Locating the pressure at which Si5GeN8 (I-4) attains a prescribed electronic permittivity

Calculations with PBEsol in VASP are used to determine the pressure at which Si5GeN8 (I-4) attains an electronic permittivity of 4.80, to within 0.01. Runs are possible at no settings other than 0, 4, 8 and 12 GPa, so the question can be answered only to within the spacing of this set.

Starting at 4 GPa, one obtains 4.85. This is too high, and since a single run does not show which way to go, a second run is made at 8 GPa. It gives 4.82. Taking the last two results as lying on a straight line gives an estimate of about 10.7 GPa for the target. The closest setting available is 12 GPa, where the calculation gives 4.80. This lies within the tolerance, and the search ends here.